Goal: find the strain along [100] under uniaxial stress that gives YScTaNbO8 (P2) a band gap of 3.997 eV, to within 0.006 eV. Each run is an r2SCAN+rVV10 calculation in VASP 6.6.1. Before the calculations, the structures were relaxed with r2SCAN. We can only run the calculations at 0, +1, +2 and +3 %.

Starting at 0 % yields 4.117 eV.

The first run used an end setting and gave a value that was too high. Only settings on one side remain. The next is +2 %, which gives 4.037 eV.

A straight line through the last two points gives about +3.0 %. The nearest available setting is +3 %. It yields 3.999 eV.

That matches 3.997 eV within the tolerance, and the search is done.